# Finding the shear strain between [0001] and [1-100] that sets the mean nearest-neighbour distance of Ni2Pd2SiGe (P-6)

We ask at which shear strain between [0001] and [1-100] the mean nearest-neighbour distance of Ni2Pd2SiGe (P-6) reaches 2.389 Å, within 0.001 Å. PBE calculations in VASP answer this. Calculations are available only at 0, +1.8, +3.6 and +5.4 %.

At 0 %, the result is 2.401 Å.

The search began at an end of the available settings. That result exceeds the target. The next candidate is +3.6 %, on the only side left. It yields 2.392 Å.

Drawing a straight line through the last two results points to about +4.8 %. At the nearest setting, +5.4 %, the result is 2.387 Å.

Results for +3.6 % and +5.4 % enclose the target of 2.389 Å. These settings are neighbours, and both miss the tolerance. The best result is 2.387 Å, for +5.4 %. Interpolating linearly gives an estimate of about +4.7 %.

A full list of the runs, in order, is given below.

```json
[
  {"strain (%)": 0, "mean nearest-neighbour distance (Å)": 2.401},
  {"strain (%)": 3.6, "mean nearest-neighbour distance (Å)": 2.392},
  {"strain (%)": 5.4, "mean nearest-neighbour distance (Å)": 2.387}
]
```